Looking through crystals that contain barium for a target value of shear modulus

Target: a shear modulus of 31.38 GPa, within 1.00 GPa, for one of 12 crystals that contain barium. Calculations are done one at a time with r2SCAN in GPAW. Each candidate already has a calculated volume per atom. These are:

```json
[
  {"candidate": "BaPb2 (CdI2 type)", "volume per atom (Å³)": 38.1},
  {"candidate": "BaLi2Se2 (I4/mmm)", "volume per atom (Å³)": 23.4},
  {"candidate": "BaSrPb4 (P2/m)", "volume per atom (Å³)": 36.6},
  {"candidate": "BaCd2As2 (P-3m1)", "volume per atom (Å³)": 27.8},
  {"candidate": "BaSe (rock salt)", "volume per atom (Å³)": 36.9},
  {"candidate": "K2BaS2 (P-3m1)", "volume per atom (Å³)": 32.7},
  {"candidate": "BaCd2P2 (P-3m1)", "volume per atom (Å³)": 25.8},
  {"candidate": "BaO (rock salt)", "volume per atom (Å³)": 21.6},
  {"candidate": "BaB6 (Pm-3m)", "volume per atom (Å³)": 11.1},
  {"candidate": "Ba2Si (antifluorite)", "volume per atom (Å³)": 43.0},
  {"candidate": "BaAg2S2 (P-3m1)", "volume per atom (Å³)": 24.3},
  {"candidate": "BaGaGeH (P3m1)", "volume per atom (Å³)": 21.5}
]
```

Choice of candidate uses a trend from earlier results: among crystals that contain barium, those with a larger volume per atom mostly have a lower shear modulus. The first calculation, for BaCd2P2, gives 34.88 GPa. Since the value is too high, a crystal with a larger volume per atom is chosen next. This is K2BaS2, with 32.7 Å³, and it gives 13.90 GPa. Linear estimate: target at a volume per atom near 27.0 Å³. Of the remaining candidates, BaCd2As2 at 27.8 Å³ comes closest. Result: 29.78 GPa. Nothing found. The rule and the results so far put the wanted volume per atom between 25.8 Å³ and 27.8 Å³. No candidate left untried lies in that window. Nearest was BaCd2As2, at 29.78 GPa.